To find the biaxial strain in the (10-10) plane that brings the mean nearest-neighbour distance of Ta3Al2Si2C3 (R3m) to 2.228 Å (within 0.002 Å), I ran a series of PBEsol calculations in Quantum ESPRESSO. I can only run the calculations at -0.75, 0, +0.75 and +1.5 %, so the answer has to come from one of those settings.

First I tried 0 %. That gives 2.232 Å. The current value is too high. I went to -0.75 % because stretching a crystal usually moves its atoms apart, and that run returned 2.223 Å. Between the neighbouring settings -0.75 % and 0 %, the result crosses 2.228 Å, yet both miss the tolerance. The best I have is 0 %, at 2.232 Å. If you draw a straight line between the two, it reaches 2.228 Å at about -0.33 %.